The lattice parameter a of BiSb (R3m) as a function of share of Sb replaced by As

At which share of Sb replaced by As does BiSb (R3m) reach a lattice parameter a of 4.372 Å, within 0.010 Å? We answer this with PBEsol calculations in VASP 6.6.1. We can run at 0, 25, 50, 75 and 100 % only.

First, at 0 %: 4.428 Å. Because the first run already sat at one end of the range and came out too high, the search can only move to one side. With 50 %, the result is 4.309 Å. From a straight line through the two latest results, the target should lie near 24 %. The closest setting, 25 %, gives 4.371 Å. The target of 4.372 Å is thus met within the tolerance after three runs.